Selection of a crystal by band gap from crystals of three elements

This search looked for a band gap of 2.25 eV, within 0.10 eV, among 11 crystals of three elements. The band gap was computed candidate by candidate with PBE+D3 in CP2K 2026.2. For reference, the candidates' formation energies from earlier calculations were as follows.

\begin{tabular}{lr}
\hline
candidate & formation energy (eV/atom) \\
\hline
In2BP3 (I-4m2) & 0.016 \\
AlGaBi2 (R3m) & 0.038 \\
CdHgI4 (P-4m2) & -0.718 \\
GePb3C2 (Imm2) & 1.185 \\
AlGa3O6 (R3) & -2.163 \\
AsHSe3 (R-3) & 0.239 \\
RbNa3F4 (Pm-3m) & -2.648 \\
Mg4Te3Se (P-4m2) & -0.910 \\
CuSbS2 (Amm2) & -0.105 \\
MgCd2Se3 (I-4m2) & -0.813 \\
GeSn3Se8 (P2/m) & -0.263 \\
\hline
\end{tabular}

Earlier data on crystals of three elements linked a higher formation energy with a smaller band gap in most cases. This relation, limited to crystals of three elements, directed the search.

The search began with GeSn3Se8, which gave 0.16 eV.

Since the value fell short of the target, AlGa3O6 was chosen for its lower formation energy of -2.163 eV/atom. Its result was 3.00 eV.

Too high. A higher formation energy was sought, and MgCd2Se3, at -0.813 eV/atom, gave 1.11 eV.

The result lay below the target. The next candidate, Mg4Te3Se, had a lower formation energy (-0.910 eV/atom) and gave 2.08 eV.

The search ended without a match. Based on the results so far and the rule that guided the search, the wanted crystal was expected to have a formation energy between -2.163 eV/atom and -0.910 eV/atom, but no untried candidate fell in that range. The closest result was that of Mg4Te3Se, at 2.08 eV.